Finding the biaxial strain in the (001) plane that gives Cu2SiS3 (Cmc2_1) a chosen density

At what biaxial strain in the (001) plane does Cu2SiS3 (Cmc2_1) reach a density of 4.01 g/cm³, to within 0.01 g/cm³? Calculations with PBE0-1/3 in the unnamed plane-wave code answer this. Only the settings -3, -2, -1 and 0 % are available for runs.

The first run, at 0 %, gives 3.90 g/cm³. The value so far is too low. Since stretching a crystal usually lowers its density, the next run moves to -1 %, which gives 3.96 g/cm³. A straight line through the last two runs reaches the target at about -1.8 %. The nearest available setting is -2 %, which gives 4.01 g/cm³. That is within the tolerance, and the search is complete.